The question was at which pressure the mean nearest-neighbour distance of BaSrRu2O6 (Imm2) would come to 2.071 Å, with a tolerance of 0.003 Å. Calculations with PBEsol in VASP were used to answer it. Runs could be carried out only at 0, 5, 10 and 20 GPa.

The search began with a run at 0 GPa and a result of 2.104 Å. The result was too high, and it is known that pressure usually brings the atoms closer together. The search therefore moved to 5 GPa, which gave 2.086 Å. Drawing a straight line through the last two results gave about 9.2 GPa for the target. The run at 10 GPa, the nearest possible setting, gave 2.070 Å. This was within the tolerance, and the search ended there.

For reference, the runs described above are given below in the order in which they were performed.

| pressure (GPa) | mean nearest-neighbour distance (Å) |
|---|---|
| 0 | 2.104 |
| 5 | 2.086 |
| 10 | 2.070 |